Target: a band gap of 4.277 eV for MgO (rock salt), within 0.030 eV. The biaxial strain in the (111) plane is varied. Runs use PBE in Quantum ESPRESSO. Runs are available only at -1.6, -0.8, 0, +0.8 and +1.6 %.

Starting at -0.8 % gives 4.570 eV. That is too high. One run does not show which way to go. A second run is made at -1.6 %. It gives 4.666 eV. The last two runs, joined by a straight line, point to about +1.64 %. The closest available setting is +1.6 %, which gives 4.123 eV. By a straight line through the last two results, the target lies near +0.69 %. So the next run is at +0.8 %. It gives 4.296 eV. This meets the target of 4.277 eV. No further runs.